The goal is a mean nearest-neighbour distance of 2.456 Å for Ge (diamond), within 0.002 Å. We vary the biaxial strain in the (110) plane and calculate with PBEsol in Quantum ESPRESSO. Calculations are available only at -3, -2, -1 and 0 %.

A first run at -2 % yields 2.422 Å.
Because stretching a crystal usually moves its atoms apart, a result that is too low points to 0 %. That setting gives 2.456 Å.
The target is reached within the tolerance. In total, two runs were made.